We sought the shear strain between [0001] and [1-100] at which the electronic permittivity of Ga6AsP5 (P3m1) reaches 9.533 within 0.010, using r2SCAN calculations in the unnamed code. Calculations are available only at the following settings: 0, +2.25, +4.5 and +6.75 %.

We began at 0 %, which yields 9.457. A value below the target at the limiting setting restricted the search to the settings on the opposite side. Accordingly, +2.25 % was chosen for the second run, and it gave 9.462. The previous change moved the value toward the target without reaching it. Proceeding further, to +4.5 %, yields 9.498. A straight line through the last two runs reaches the target at about +6.7 %. The nearest available setting, +6.75 %, gives 9.560. Between the neighbouring settings +4.5 % and +6.75 %, the computed values enclose the target of 9.533, yet both lie outside the tolerance. The best available result is therefore that of +6.75 %, 9.560. On linear interpolation, the target would be reached at approximately +5.8 %.

The complete set of runs is given in the following table, ordered as they were performed.

```
strain (%)  electronic relative permittivity
0                                      9.457
2.25                                   9.462
4.5                                    9.498
6.75                                   9.560
```